## Finding the share of As replaced by P at which AlAs (zinc blende) has the desired density

At what share of As replaced by P does the density of AlAs (zinc blende) reach 2.817 g/cm³, within 0.070 g/cm³? This is determined by calculations with MACE-MPA-0 in MACE. Runs can be carried out at the following settings only: 0, 25, 50, 75 and 100 %.

The search begins at 25 %, with a result of 3.333 g/cm³. As the value is above the target and one run cannot show the direction, the next run is at 50 %. The result is 3.025 g/cm³.

By a linear estimate from the last two runs, the target lies near 67 %. The closest available setting, 75 %, gives 2.689 g/cm³. Since 50 % and 75 % are neighbours among the available settings and bracket the target of 2.817 g/cm³ without either meeting the tolerance, no suitable setting exists. The better of the pair is 75 %, which gives 2.689 g/cm³. A linear fit between the two results puts the crossing at about 65 %.